One of 13 crystals of space group P-43m is wanted with a band gap of 2.0 eV, within 0.1 eV. Candidates are calculated one at a time with revTPSS, using VASP 6.6.1.

Each candidate's mean nearest-neighbour distance has been calculated before, and those values are collected below.

```
candidate,mean nearest-neighbour distance (Å)
BeBi3PS4,2.42
Mg4Te3Se,2.69
Cd4Te3Se,2.75
Be4Te3Se,2.34
Nb4Fe4SbAs3,2.47
Zn4Te3Se,2.54
TaCu3S4,2.33
Ga3InSb4,2.69
Sn3As4,2.66
Hg4Te3Se,2.77
Hf3TiO8,2.00
In4Sb3P,2.70
In4SbAs3,2.68
```

Past results for crystals of space group P-43m suggest that a larger mean nearest-neighbour distance mostly comes with a smaller band gap. The search leans on that tendency when picking candidates.

1. First in line is Cd4Te3Se, with a calculated band gap of 0.8 eV.
2. That is too low, so the next candidate should have a smaller mean nearest-neighbour distance: Nb4Fe4SbAs3, with 2.47 Å. It gives 0.5 eV.
3. Against expectation, Nb4Fe4SbAs3 takes the value away from the target. The mean nearest-neighbour distance alone cannot decide the matter, and the search goes on. Since the value is below the target, the search moves to a crystal with a smaller mean nearest-neighbour distance, namely TaCu3S4 (2.33 Å), which gives 2.0 eV.

That is within the tolerance, so this crystal is the one the search was looking for, found after three runs.